## Searching crystals that contain zinc for a given formation energy

The aim is a crystal with a formation energy of −0.33 eV/atom, within 0.03 eV/atom, chosen from 10 crystals that contain zinc. Candidates are calculated one by one with PBEsol in ABINIT 10.8.3. The following table gives the mean atomic mass of the candidates, which is known beforehand.

\begin{tabular}{lrr}
\hline
candidate & structure & mean atomic mass (u) \\
\hline
Mg3ZnSe4 & Cm & 56.77 \\
Zn2Pb6Te5Se3 & Amm2 & 140.55 \\
ZnCd3SeS3 & P3m1 & 72.22 \\
MgZn2Te3 & I-4m2 & 89.64 \\
MgZnO2 & Fmm2 & 30.42 \\
Mg3ZnSe4 & Pm-3m & 56.77 \\
ZnCuO2 & P3m1 & 40.23 \\
Zn6Be2TeSeS6 & Pm & 50.58 \\
K2ZnO2 & Immm & 35.11 \\
MgZn2TeS2 & P3m1 & 57.80 \\
\hline
\end{tabular}

Earlier results for crystals that contain zinc show that those with a higher mean atomic mass mostly have a higher formation energy. I use this to guide my choice. To begin, I calculate MgZn2TeS2 and obtain a formation energy of −0.82 eV/atom. The result is too low. The next candidate should have a higher mean atomic mass, so I take ZnCd3SeS3, with 72.22 u, and obtain −0.62 eV/atom. A linear estimate from the last two runs gives a mean atomic mass of about 93.13 u. The closest candidate still available is MgZn2Te3, at 89.64 u, and it comes out at −0.53 eV/atom. From a linear estimate based on the last two results, the target should lie near a mean atomic mass of 128.35 u. The closest remaining candidate is Zn2Pb6Te5Se3 (140.55 u). It gives −0.33 eV/atom. This is close enough to the target of −0.33 eV/atom, so I stop here with this crystal after four runs.